We're searching for the strain along [010] under uniaxial stress that gives Na3MnPCO7 (P2_1/m) a band gap of 2.00 eV, plus or minus 0.01 eV, by running PBEsol in Quantum ESPRESSO 7.5 at several settings. Runs exist for -1.6, -0.8, 0, +0.8 and +1.6 %. Those are the only settings we can pick from.

So first we try 0 %. That gives 2.04 eV. We're above the target, and from one run we can't see which way to go. The next run, at −0.8 %, gives 2.00 eV. This result is within the tolerance, which ends the search.